# Finding the thickness of a film with (11-20) faces that gives KBrO3 (R3m) a target band gap

Which thickness of a film with (11-20) faces brings the band gap of KBrO3 (R3m) to 4.14 eV, within 0.03 eV? The answer is sought with WC in GPAW 26.7.0. Before these calculations, the crystal structures had been relaxed with PBEsol. Calculations are available only at the following settings: 5.9, 8.9, 11.8 and 14.8 Å.

At 5.9 Å, the result is 4.51 eV. Starting at an extreme setting gave a value above the target. The remaining candidates therefore all lie on one side, and 11.8 Å is tried next. The result is 4.00 eV. With the target between the values at 5.9 Å and 11.8 Å, the setting 8.9 Å is tried. It yields 4.13 eV. The result is close enough to the target of 4.14 eV, and the search stops here.